# Searching crystals that contain arsenic for a given estimated Vickers hardness

The question is which of 8 crystals that contain arsenic has an estimated Vickers hardness of 3.54 GPa, within 0.20 GPa. The estimated Vickers hardness is calculated for one candidate at a time with PBEsol in VASP 6.6.1.

From earlier calculations, the bulk modulus of each candidate is already known:

| candidate | bulk modulus (GPa) |
|---|---|
| In6Sb2AsP3 (P3m1) | 54.09 |
| AlB2As3 (Imm2) | 108.96 |
| Al4SbAs2P (Pmm2) | 69.90 |
| Al3InSb2As2 (Amm2) | 58.01 |
| Ga5As4P (R3m) | 72.34 |
| AlGaB2As4 (P-42m) | 95.89 |
| Ga4SbAs3 (P6_3mc) | 62.92 |
| AlIn2As3 (I-4m2) | 60.69 |

In crystals that contain arsenic, the bulk modulus and estimated Vickers hardness have tended to move together in earlier results: a higher bulk modulus mostly means a higher estimated Vickers hardness. That guides the search.

The first candidate is AlGaB2As4, with an estimated Vickers hardness of 9.64 GPa.

This is too high. Going to a lower bulk modulus leads to In6Sb2AsP3, at 54.09 GPa, which gives 3.60 GPa.

So this is the one, and the search ends after two runs.